Density of K2CuBiBr6 (Fm-3m) as a function of pressure

The task is to locate the pressure for which the density of K2CuBiBr6 (Fm-3m) equals 4.230 g/cm³, with a tolerance of 0.020 g/cm³. All runs use RPBE in SIESTA 5.4.2. Because the runs were restricted to 0, 1, 2 and 4 GPa, intermediate settings are not considered here.

For the first run, at 0 GPa, the value obtained is 3.949 g/cm³.

Given that pressure raises the density, and that the present value is too low, the setting 2 GPa follows. Its result is 4.223 g/cm³.

The result is close enough to the target value of 4.230 g/cm³, so the search ends after two runs.